Target: an in-plane stress of 1.221 GPa ± 0.100 GPa for LiGaSeS (P3m1). Parameter varied: biaxial strain in the (0001) plane. Method: PBE+D3(BJ), the unnamed code. Only the settings -2, -1, +1 and +2 % are available for the calculations.

Starting at -2 %, the calculation yields -1.595 GPa.

The current result is too low. It is known that more stretching needs more tensile stress, so the search moves to +1 %, where the value is 0.662 GPa.

The last two runs, joined by a straight line, place the target at about +1.7 %. At +2 %, the nearest setting available, the result is 1.224 GPa.

This is within the tolerance, and the search ends.